**Finding the biaxial strain in the (11-20) plane that gives TiMo3 (R-3m) a target in-plane stress**

The question is at which biaxial strain in the (11-20) plane the in-plane stress of TiMo3 (R-3m) reaches -7.71 GPa, within 1.00 GPa. I answered it with PBEsol calculations in GPAW. I can only run the calculations at -3, -1.5, +1.5 and +3 %, so the answer has to come from one of those settings.

First I tried +3 %. That gives 9.06 GPa. The result so far is too high, and more stretching needs more tensile stress. That points to -1.5 %, and the run there gave -5.60 GPa. Right direction, not far enough. Going on to -3 % gives -11.35 GPa. I ended up bracketing -7.71 GPa between -3 % and -1.5 %. These are adjacent settings and neither gets within the tolerance. Of the two, -1.5 % comes closest at -5.60 GPa, and linear interpolation puts the target at about -2.1 %.